## Selection of crystals of four elements by formation energy

This entry searches 15 crystals of four elements for a formation energy of -1.94 eV/atom, within 0.10 eV/atom. Each candidate is calculated in turn with r2SCAN+rVV10 in the unnamed code. For each candidate, the volume per atom is known from earlier calculations. The values follow.

| candidate | structure | volume per atom (Å³) |
|---|---|---|
| NiRuSiGe | Pm | 13.24 |
| KHf2BiO6 | I-42m | 13.38 |
| ZrSn2Pb3O9 | Pmm2 | 13.88 |
| ZrHf2Pb3O9 | Pmm2 | 14.25 |
| Ni2Pt2SiGe | Cm | 14.11 |
| SrAlGaSe4 | P4/nbm | 26.48 |
| Ca2GeSnF8 | P4mm | 13.73 |
| HfSnTe2Se2 | P3m1 | 28.88 |
| LaYTa2S8 | Cm | 23.16 |
| LaBiS2O | P4/nmm | 22.71 |
| SbAs5Te7Se2 | P3m1 | 27.65 |
| ZrHf2Pb3O9 | P-3m1 | 14.10 |
| Sc2GaInO6 | R3 | 11.28 |
| Sr3Nb2CdO9 | P-3m1 | 13.78 |
| Y2Bi2Te3S3 | Pm | 30.16 |

Within crystals of four elements, the formation energy is mostly higher where the volume per atom is larger. Earlier results show this trend. It guides which candidate comes next. Starting with LaYTa2S8 gives -1.59 eV/atom. The result is above the target. The next candidate should have a smaller volume per atom. LaBiS2O, at 22.71 Å³, gives -2.03 eV/atom. The search ends with this crystal, after two runs. Its result is within the tolerance.